There are 11 crystals of space group Imm2 that contain phosphorus. We need one with a formation energy of −0.6367 eV/atom within 0.0200 eV/atom. Each candidate is run separately with PBE in GPAW.

Volume per atom for each candidate, known from earlier calculations:

| candidate | volume per atom (Å³) |
|---|---|
| In3As2P | 28.326 |
| In3SbAsP | 30.414 |
| Al3As2P | 22.652 |
| Ga3SbAsP | 24.902 |
| In2BAsP2 | 21.516 |
| TaVAsP | 15.675 |
| AlIn4P5 | 25.083 |
| TaNb5P6 | 15.957 |
| In5Sb2As2P | 31.230 |
| Al3SbAsP | 24.628 |
| Al2InAsP2 | 23.392 |

Earlier results for crystals of space group Imm2 that contain phosphorus show that a larger volume per atom mostly goes with a higher formation energy. This guides the choice.

First candidate: In5Sb2As2P. Its formation energy is −0.1837 eV/atom.

Too high, so we look for a smaller volume per atom. Al2InAsP2 has 23.392 Å³. It gives −0.4649 eV/atom.

The result is above target. We move to a smaller volume per atom and pick In2BAsP2 (21.516 Å³). Result: −0.0870 eV/atom.

In2BAsP2 breaks the rule of thumb. Its result is further from the target, so the volume per atom alone is not enough. The search continues. As the value exceeds the target, the next candidate is chosen with a smaller volume per atom. This is TaVAsP (15.675 Å³), which yields −0.6489 eV/atom.

This is the crystal that was looked for. The search ends after four runs.